The goal is a Young's modulus of 38.4 GPa for BaSnS2 (P2_1/c), within 0.5 GPa. We look for the share of Sn replaced by Pb that gives it. The runs use PET-OMat-S in UPET. The catch is that runs exist for 25, 50, 75 and 100 % and for nothing in between.

The search begins at 50 %, which gives 34.4 GPa. The value is below the target. We do not yet know the direction, so the next run is at 100 %. That gives 38.1 GPa. This is close enough to 38.4 GPa. We are done, after two runs.